For Si3N4 (P6_3/m), we look for the strain along [1-100] under uniaxial stress that brings the band gap to 4.386 eV, allowing a deviation of 0.009 eV, and we do so by running PBE calculations in CP2K 2026.2. The starting point for these calculations was a set of structures already relaxed with PBEsol. The only settings at which we can run the calculation are -2.4, -1.2, 0, +1.2 and +2.4 %.

Starting at −1.2 %, we obtain 4.251 eV. That lies below the target. With only one run we do not yet know which way to move, so we add a run at +1.2 %, which yields 4.370 eV. The direction was right and the step too short, so we continue to +2.4 % and find 4.415 eV. Between the neighbouring settings +1.2 % and +2.4 % the result passes through the target of 4.386 eV, but neither of them lands within the tolerance. The best we can offer is +1.2 %, at 4.370 eV. A straight line through the two results suggests that the target corresponds to roughly +1.6 %.

To summarise the procedure, the table lists every run described so far, in the sequence in which it was performed.

```json
[
  {"strain (%)": -1.2, "band gap (eV)": 4.251},
  {"strain (%)": 1.2, "band gap (eV)": 4.370},
  {"strain (%)": 2.4, "band gap (eV)": 4.415}
]
```